For Y2Ge2Te5 (P-3m1), the strain along [1-100] under uniaxial stress is to be found at which the volume per atom equals 29.135 Å³ to within 0.010 Å³. The question is answered by calculations with LDA, using CP2K. No settings other than -1.5, -1, -0.5 and 0 % were considered in the calculations.

A first run is made at 0 %. It gives 29.297 Å³. The next run used -0.5 %, which gave 29.219 Å³. This setting was chosen on the side indicated by physics, since stretching a crystal usually gives it more volume and the preceding value was too high. The target is estimated at about -1.04 % by a straight line through the two latest runs. The nearest setting that can be used is -1 %, and it gives 29.142 Å³. With 29.142 Å³ at -1 %, the target is reached. The search required three runs.

All runs described above are listed in the table below, in the order in which they were carried out.

```
strain (%),volume per atom (Å³)
0,29.297
-0.5,29.219
-1,29.142
```